Here the question is at which biaxial strain in the (0001) plane the mean nearest-neighbour distance of Al2Ge2Te5 (P-3m1) comes to 2.8152 Å (within 0.0020 Å). Calculations with LDA in CP2K 2026.2 provide the answer. Runs are available at -2.4, -1.2, 0, +1.2 and +2.4 % and at no other settings.

A first run at -1.2 % returns 2.8025 Å. The value so far is too low. Since stretching a crystal usually moves its atoms apart, the next run moved to +1.2 %, which gave 2.8277 Å. Following a straight line through the two most recent runs, we expect the target around 0.0 %. At 0 %, the nearest available setting, we obtain 2.8150 Å. The result falls within the tolerance, so this setting is the one we keep.

The table below lists all of the runs described above, in the order in which they were carried out.

| strain (%) | mean nearest-neighbour distance (Å) |
|---|---|
| -1.2 | 2.8025 |
| 1.2 | 2.8277 |
| 0 | 2.8150 |